### Step by step: screening films that contain strontium for their surface energy

Using PET-OMat-S in UPET, we calculate the surface energy of one candidate at a time, looking among 13 films that contain strontium for one that gives 0.096 J/m² within 0.020 J/m².

Earlier calculations give the mean nearest-neighbour distance for every candidate, as shown in the following table.

| candidate | crystal structure | film | mean nearest-neighbour distance (Å) |
|---|---|---|---|
| SrCaSi(010) | Pnma | 7.3 Å | 2.971 |
| SrGaCu2(11-20) | R-3m | 8.5 Å | 2.617 |
| Sr2ZrSnO6(100) | P4/mbm | 8.7 Å | 2.131 |
| SrAlCdSi2(11-20) | P3m1 | 8.6 Å | 2.673 |
| SrSi(100) | Cmcm | 4.8 Å | 2.760 |
| SrAs(10-10) | P-62m | 7.1 Å | 2.809 |
| SrFe2As2(101) | I4/mmm | 11.3 Å | 2.501 |
| SrBrF(100) | P4/nmm | 8.3 Å | 2.674 |
| SrAlGaS4(101) | P4/nbm | 9.2 Å | 2.327 |
| Sr2AgPtAs2(11-20) | P-6m2 | 6.5 Å | 2.707 |
| SrBr2(100) | Pnma | 11.5 Å | 3.095 |
| SrAuSi3(100) | I4mm | 4.4 Å | 2.649 |
| SrCu4As2(10-10) | R-3m | 6.1 Å | 2.488 |

Earlier results for films that contain strontium show that those with a larger mean nearest-neighbour distance mostly have a lower surface energy. We can use this to guide our choice.

First up is SrCaSi(010), for which we obtain 0.680 J/m².

Too high. The next candidate should have a larger mean nearest-neighbour distance, so we take SrBr2(100), at 3.095 Å, and get 0.094 J/m².

This is within the tolerance of the target, so this crystal is the one we were looking for.